# Crystals that contain selenium screened for a given density

Among 12 crystals that contain selenium, we looked for a crystal with a density of 5.259 g/cm³, within 0.100 g/cm³. Each candidate was calculated separately with r2SCAN+rVV10 in the unnamed code.

The known mean atomic mass of each candidate is given below.

```json
[
  {"candidate": "Hf3SnSe8", "structure": "P-3m1", "mean atomic mass (u)": 107.16},
  {"candidate": "HfTiTe2Se2", "structure": "P3m1", "mean atomic mass (u)": 106.58},
  {"candidate": "ZrMoSe4", "structure": "P-6m2", "mean atomic mass (u)": 83.84},
  {"candidate": "Ga3SeS2", "structure": "C2/m", "mean atomic mass (u)": 58.71},
  {"candidate": "TiNbSe", "structure": "P4/nmm", "mean atomic mass (u)": 73.25},
  {"candidate": "Sn2Pb2TeSe2S", "structure": "P4/mmm", "mean atomic mass (u)": 121.18},
  {"candidate": "Ge4TeSeO2", "structure": "Pm", "mean atomic mass (u)": 66.14},
  {"candidate": "TiMoSe4", "structure": "P-6m2", "mean atomic mass (u)": 76.62},
  {"candidate": "SnSeS", "structure": "P2/m", "mean atomic mass (u)": 76.58},
  {"candidate": "W3MoSe8", "structure": "P-6m2", "mean atomic mass (u)": 106.60},
  {"candidate": "Mg2Zn3CdSe5S", "structure": "P3m1", "mean atomic mass (u)": 65.34},
  {"candidate": "ZnBe3TeSe2S", "structure": "Cm", "mean atomic mass (u)": 51.25}
]
```

For crystals that contain selenium, earlier results had shown that the mean atomic mass and the density mostly rose together, with a higher mean atomic mass giving a higher density. We relied on this when choosing.

First, ZrMoSe4 was calculated, giving a density of 6.057 g/cm³. Since the value was too high, the next candidate had a lower mean atomic mass. This was TiNbSe, with a mean atomic mass of 73.25 u, and it gave 6.542 g/cm³. Against expectation from the rule of thumb, the value for TiNbSe moved away from the target, so other factors besides mean atomic mass played a part. The search was continued. Since the value was too high, the next candidate had a lower mean atomic mass. This was ZnBe3TeSe2S, with a mean atomic mass of 51.25 u, and it gave 4.499 g/cm³. A linear estimate based on the last two results gave a mean atomic mass of about 59.43 u. Ga3SeS2, with 58.71 u, came nearest of the candidates left and gave 4.306 g/cm³. With Ga3SeS2, the result moved away from the target although the rule of thumb suggested otherwise, so the mean atomic mass was not the only factor at work. The search continued. With the result too low, we chose Ge4TeSeO2, whose mean atomic mass of 66.14 u was higher. Its calculation gave 5.314 g/cm³. This crystal met the requirement, and no further candidates were checked.